### Selecting from crystals that contain zirconium by their formation energy

Among 8 crystals that contain zirconium, which one reaches a formation energy of -0.37 eV/atom within 0.03 eV/atom? The formation energy is calculated for a single candidate at a time, using PBE in GPAW. The following table summarises what earlier calculations tell us about the mean nearest-neighbour distance of each candidate.

```
candidate	structure	mean nearest-neighbour distance (Å)
Zr2Ge2PI	P4mm	2.751
Zr3Si2	P4/mbm	2.652
ZrMnO3	R3c	2.067
ZrHfC2	P4/mmm	2.339
ZrSiGe	Fdd2	2.706
ZrCoP	P-62m	2.470
Zr2Al3Tl3	P-4m2	3.043
ZrHfC2	P4/nmm	2.330
```

Among crystals that contain zirconium, a larger mean nearest-neighbour distance has mostly gone together with a higher formation energy in earlier results. This helps us decide which candidate to try.

Starting with ZrCoP, we get -1.09 eV/atom. To bring the result up, we choose Zr2Ge2PI, whose mean nearest-neighbour distance is larger at 2.751 Å. The calculation gives -0.68 eV/atom. Drawing a straight line through the last two points, we expect the target at a mean nearest-neighbour distance of roughly 2.963 Å. Zr2Al3Tl3, with 3.043 Å, is nearest among those left. Its result is -0.05 eV/atom. After three runs, the search stops without finding the crystal. The rule behind the search places its mean nearest-neighbour distance between 2.751 Å and 3.043 Å, and no candidate left untried has a value there. The nearest we came was Zr2Ge2PI, with -0.68 eV/atom.